This search aimed to find, among 8 crystals that contain vanadium, one whose mean nearest-neighbour distance came within 0.02 Å of 2.42 Å. Each candidate was calculated in turn with PBEsol using VASP 6.6.1.

The table below gives the mean atomic mass of every candidate, which was known beforehand.

| candidate | structure | mean atomic mass (u) |
|---|---|---|
| Ta3Nb2VAs3P3 | C2 | 91.4 |
| Ti3V3Al2C4 | P3m1 | 33.2 |
| Hf2TiVO8 | Cmm2 | 48.6 |
| CeVO3 | cubic perovskite | 47.8 |
| Hf2VMn4W | R-3m | 101.4 |
| V3WN4 | P-3m1 | 49.1 |
| TaVB2 | Amm2 | 63.4 |
| Ti2VWO8 | Cmm2 | 38.2 |

For crystals that contain vanadium, a higher mean atomic mass had mostly coincided with a larger mean nearest-neighbour distance in earlier results, so candidates were selected with this in mind. First, V3WN4 was calculated, with a result of 2.06 Å. To bring the value up, the search moved to a higher mean atomic mass: Ta3Nb2VAs3P3, with 91.4 u, gave 2.51 Å. This was too high, so a crystal with a lower mean atomic mass was tried next: TaVB2, with a mean atomic mass of 63.4 u. It gave 2.07 Å. No candidate was found to meet the requirement. From the computed values and the search rule, the mean atomic mass of the wanted crystal was expected to lie between 63.4 u and 91.4 u. None of the candidates not yet calculated fell there. The best result remained 2.51 Å, obtained for Ta3Nb2VAs3P3, after three runs in total.